**Target formation energy within a set of crystals that contain bismuth**

The aim is to find which of 11 crystals that contain bismuth has a formation energy of -2.912 eV/atom, to within 0.060 eV/atom. The formation energy is calculated for one candidate at a time with MACE-MPA-0+D3(BJ) in MACE.

Each candidate's mean atomic mass is known beforehand and is given in the table below.

| candidate | mean atomic mass (u) |
|---|---|
| Bi4Te3S3 (P2/m) | 131.5 |
| In2Ag3BiO6 (C2/m) | 71.5 |
| Bi2SeS2 (P2/m) | 112.2 |
| K3BiCl6 (Fm-3m) | 53.9 |
| Y2Bi2Te3Se3 (Cm) | 121.5 |
| Bi5SbTe8Se (Cm) | 151.1 |
| YAl2BiO6 (I-42m) | 44.8 |
| GeSnBi4Se8 (Cm) | 118.5 |
| BiSb3Te4Se2 (Pm) | 124.3 |
| Bi3SbTe4Se2 (Pm) | 141.7 |
| Bi4Te3Se2S (Pm) | 140.9 |

The choice is guided by earlier results for crystals that contain bismuth, in which a higher mean atomic mass usually accompanies a higher formation energy. The search starts with K3BiCl6, which gives -1.747 eV/atom. With the value above the target, a candidate with a lower mean atomic mass is needed, and YAl2BiO6 (44.8 u) gives -2.920 eV/atom. With this the search is complete after two runs: this is the crystal required.